**Searching among crystals that contain germanium for a given minimum direct gap**

Which of 11 crystals that contain germanium has a minimum direct gap of 0.47 eV, within 0.10 eV? The minimum direct gap is calculated with HSE06 in VASP 6.6.1, one candidate at a time. Before the property calculations, each structure was relaxed with rev-vdW-DF2.

The candidates and their known mean atomic mass:

| candidate | structure | mean atomic mass (u) |
|---|---|---|
| GeF2 | rutile | 37 |
| GeO | Pnma | 44 |
| Ge2Sn2SeS7 | P3m1 | 57 |
| MgSi2GeO6 | R3 | 25 |
| Ge3SnSe3S | Pm | 76 |
| Ge2SeS | P2_1/m | 64 |
| Ge4Te2SeS | P2_1/m | 82 |
| GeSb2Te4 | R-3m | 118 |
| Sc2Ge2S5 | P-3m1 | 44 |
| GeSnO2 | P4/nmm | 56 |
| GaGe2SbSe5 | P3m1 | 81 |

The mean atomic mass serves as a guide here, since earlier results for crystals that contain germanium show that a higher mean atomic mass mostly comes with a smaller minimum direct gap.

The calculation for GeO, the first candidate, yields 2.41 eV. The result is above the target. We move to a higher mean atomic mass and take GaGe2SbSe5 (81 u), which gives 0.59 eV. A straight line through the last two results puts the target at a mean atomic mass of about 83 u. Nearest among the rest is Ge4Te2SeS (82 u), which gives 0.84 eV. Ge4Te2SeS gives a result further from the target than its mean atomic mass would suggest. The mean atomic mass is not all that counts, and the search goes on. Since that is too high, GeSb2Te4, with a higher mean atomic mass of 118 u, is next. Result: 0.50 eV. This crystal matches the target value 0.47 eV, so the search stops after four runs.